## Share of Ta replaced by Nb as a control on the lattice parameter a of Ta2O5 (Pbam)

The task is to find the share of Ta replaced by Nb at which Ta2O5 (Pbam) has a lattice parameter a of 5.5306 Å, to within 0.0060 Å. The calculations use r2SCAN in the unnamed plane-wave code. The calculations can be set up for the following settings and no others: 0, 25, 50, 75 and 100 %.

We start at 50 % and obtain 5.5562 Å. Too high, but a single point does not tell the direction. The second run, at 100 %, gives 5.4863 Å. A straight line through the last two points hits the target at about 68 %. At 75 %, the closest available, we obtain 5.5265 Å. This meets the target of 5.5306 Å within the tolerance, and the search stops.